## Setting the density of states near the Fermi level of V3BiSb (R-3m) through control of biaxial strain in the (0001) plane

The question addressed here is at which biaxial strain in the (0001) plane the density of states near the Fermi level of V3BiSb (R-3m) equals 1.13 states/eV per atom to within 0.01 states/eV per atom. Calculations with LDA in GPAW 26.7.0 are used to answer it. Before these calculations, all structures were relaxed with r2SCAN. The available runs are restricted to the settings -0.5, 0, +0.5 and +1 %.

A first calculation at -0.5 % gives 1.04 states/eV per atom. Because the initial run was made at the extreme setting and its value was too low, the search could continue in one direction only. At +0.5 % the value is 1.09 states/eV per atom. A linear estimate from the last two runs places the target near +1.30 %. The closest setting available, +1 %, yields 1.13 states/eV per atom. With this result the target of 1.13 states/eV per atom is met within the tolerance, and the search ends.